### Locating the strain along [001] under uniaxial stress at which BaTe (rock salt) reached the desired electronic permittivity

The search concerned BaTe (rock salt): at which strain along [001] under uniaxial stress would its electronic permittivity be 6.26, within 0.01? It was carried out with PBEsol in Quantum ESPRESSO. Calculations could be performed at 0, +1.2, +2.4 and +3.6 %, and at these settings alone.

At 0 %, the first calculation yielded 6.31.

The first run used the extreme setting at one end of the available range, and its value was already too high. Only settings on one side of it could therefore bring the value down, and the next run used +1.2 %, which gave 6.26. Since the value was within the tolerance, the search concluded, having required two runs in all.